**CdPbS2 (P3m1): the pressure required for a given band gap**

It was to be found at which pressure the band gap of CdPbS2 (P3m1) comes to 1.200 eV, within 0.005 eV. For this, calculations were run with PBE in ABINIT 10.8.3. No runs can be made at settings other than 0, 0.5, 1, 1.5 and 2 GPa.

At 1.5 GPa, the first run gave 1.174 eV. Too low a value was obtained, and one run does not show which way to go. A second run at 2 GPa gave 1.149 eV. From a straight line through the last two runs, the target is expected at about 0.98 GPa. The closest available setting is 1 GPa, and it gave 1.200 eV. With this result the target of 1.200 eV is reached within the tolerance, and the search was ended after three runs.